To find a crystal among 13 crystals that contain lanthanum whose elastic constant C12 is 19.3 GPa, within 4.0 GPa, we run MACE-MPA-0 calculations in MACE for one candidate at a time.

Earlier calculations provide the mean nearest-neighbour distance of each candidate, and we list these values here.

\begin{tabular}{lr}
\hline
candidate & mean nearest-neighbour distance (Å) \\
\hline
CaLaMg4 (F-43m) & 3.288 \\
LaMg2SbO6 (R-3) & 2.069 \\
La2NiS4 (I4/mmm) & 2.622 \\
LaSc2BO6 (R32) & 1.806 \\
La2HfN2O2 (P-6m2) & 2.288 \\
La2ReO5 (P4/n) & 2.115 \\
La2ScGaO6 (P4/mmm) & 2.128 \\
LaYSb2 (R-3m) & 3.167 \\
LaO (rock salt) & 2.550 \\
LaEuAl6Ru4 (P6/mmm) & 2.661 \\
LaNd (R-3m) & 3.712 \\
LaGd3S6 (P3m1) & 2.788 \\
LaAl7Au3 (R-3c) & 2.675 \\
\hline
\end{tabular}

In earlier results for crystals that contain lanthanum, the mean nearest-neighbour distance and the elastic constant C12 mostly move in opposite directions, those with a larger mean nearest-neighbour distance having a lower elastic constant C12. We follow this trend in choosing. For LaAl7Au3, the first candidate, the result is 81.5 GPa. Since the result is too high, we move to CaLaMg4, whose mean nearest-neighbour distance of 3.288 Å is larger. Its result is 19.1 GPa. It matches the target of 19.3 GPa, and the search stops with this crystal.